## Finding the strain along [111] under uniaxial stress that gives BaSrTi2O6 (Fm-3m) a target band gap

Question: at which strain along [111] under uniaxial stress does the band gap of BaSrTi2O6 (Fm-3m) reach 1.687 eV, within 0.010 eV? Calculations with PBEsol in GPAW answer it. Settings are limited to -4.5, -3, -1.5 and 0 %.

A first run at -1.5 % yields 1.756 eV.
That is too high, and one run does not show which way to go, so a second run follows at -3 %: 1.692 eV.
The result is within tolerance, which ends the search after two runs.